The aim is to find the strain along [11-20] under uniaxial stress at which ReMoSn2S8 (P3m1) has a density of 5.55 g/cm³, to within 0.01 g/cm³. Calculations use PBE+D3(BJ) in VASP. The choice of setting is limited to -2.4, -1.2, 0, +1.2 and +2.4 %.

The search begins at +1.2 %, which gives 5.46 g/cm³. The last result is too low, and stretching a crystal usually lowers its density. The next setting is -1.2 %. It yields 5.52 g/cm³. A straight line through the last two runs reaches the target at about -2.4 %. The nearest available setting is -2.4 %. It gives 5.55 g/cm³. This lies within the tolerance. The search stops here, after three runs.